Here the task is to find which share of C replaced by B gives NbV2C3 (P-3m1) a density of states near the Fermi level of 0.527 states/eV per atom, within 0.006 states/eV per atom, and PBE calculations in GPAW do the work. Now, runs can be done at 0, 33.3, 66.7 and 100 %, but not at any other setting.

Our opening run at 33.3 % yields 0.513 states/eV per atom. The value falls short, and with only one point we don't know which way to go. A second run at 66.7 % gives 0.370 states/eV per atom. Wrong direction, so we turn around and try 0 %, which gives 0.528 states/eV per atom. That is within the tolerance of the target, so the search stops here. Exactly 0.527 states/eV per atom would come at about 2.2 %, interpolating between the runs.